The question is at which biaxial strain in the (0001) plane the strain normal to the plane of In4TeSeS2 (P3m1) reaches 1.82 %, within 0.20 %. Calculations with MACE-MPA-0+D3(BJ) in MACE answer it. Calculations are available only at -3, -1.5, +1.5 and +3 %, so the answer must be chosen from these settings.

In the first run, at -1.5 %, the value obtained is 0.92 %.

It is known that a crystal that is stretched in a plane usually gets thinner across it. The present value is too low, so the search moves to -3 % and obtains 1.70 %. The result is within the tolerance, which ends the search after two runs.